Among 12 crystals of space group Fm-3m that contain oxygen, the aim is a lattice parameter a of 7.898 Å (tolerance 0.030 Å). Candidates are calculated one by one using PET-OMat-S in UPET.

Known values of mean atomic mass for the candidates are as follows.

```
candidate  mean atomic mass (u)
KBaV2O6                   37.43
Ba2CoMoO6                 52.55
TaAlGe2O6                 44.92
Ba2MnWO6                  60.94
Ba2VSbO6                  54.34
Cd2CoTeO6                 50.73
La2MnFeO6                 48.46
SrTi2SnO6                 39.81
Y2MnFeO6                  38.46
Sr2ZnWO6                  52.05
Sc2MnFeO6                 29.67
Ba2HgTeO6                 69.88
```

Earlier results for crystals of space group Fm-3m that contain oxygen show that a higher mean atomic mass mostly goes with a larger lattice parameter a, which guides the choice of candidates.

Starting with Sr2ZnWO6, we obtain a lattice parameter a of 8.067 Å. To lower the result, the search moves to a lower mean atomic mass with TaAlGe2O6 (44.92 u), which gives 7.731 Å. A straight line through the last two results puts the target at a mean atomic mass of about 48.46 u. Of the remaining candidates, La2MnFeO6 comes nearest (48.46 u) and gives 7.853 Å. Drawing a straight line through the last two results suggests a mean atomic mass near 49.77 u. The nearest remaining candidate is Cd2CoTeO6 (50.73 u), giving 7.900 Å. This crystal meets the target of 7.898 Å within the tolerance, so the search stops here.